To find the pressure at which CoSi (P2_13) attains a change in volume per atom of −3.26 %, within 0.10 %, we performed a series of PBE calculations with Quantum ESPRESSO. Since runs are possible only at 2, 4, 6 and 8 GPa, the answer is restricted to these values.

An initial calculation at 2 GPa yields −0.92 %. With the first run at the edge of the range giving too high a value, the search could continue in one direction only, and the run at 4 GPa then gave −1.71 %. From a linear estimate through the previous two runs, the target should lie at about 7.9 GPa. The closest setting that can be used is 8 GPa, and it gives −3.29 %. This value lies within the tolerance, so the search was complete after three runs.

The table below lists all of the runs described above in the order in which they were performed.

```
pressure (GPa)  change in volume (%)
2                              −0.92
4                              −1.71
8                              −3.29
```